The question is which biaxial strain in the (0001) plane brings the volume per atom of TaSiC2 (P3m1) to 12.24 Å³, within 0.01 Å³. Each run uses AM05 in VASP. Available settings for runs: 0, +0.5, +1 and +1.5 %, and none in between.

A first calculation at 0 % yields 12.07 Å³. The value so far is too low. Since stretching a crystal usually gives it more volume, the next run uses +1 %, which gives 12.24 Å³. The result lies within tolerance, and the search is complete after two runs.